At which share of Te replaced by Se does the mean nearest-neighbour distance of Cs2Te3 (Cmc2_1) reach 2.8934 Å, within 0.0200 Å? We answer this with PBE calculations in VASP 6.6.1. We can run the calculation at 0, 16.7, 66.7, 83.3 and 100 %, but not at any other setting.

The search begins at 83.3 %, which gives 2.9614 Å.

Too high, but a single run does not tell us the direction. At 100 % the result is 2.8898 Å.

That meets the target of 2.8934 Å within the tolerance. The search ends after two runs.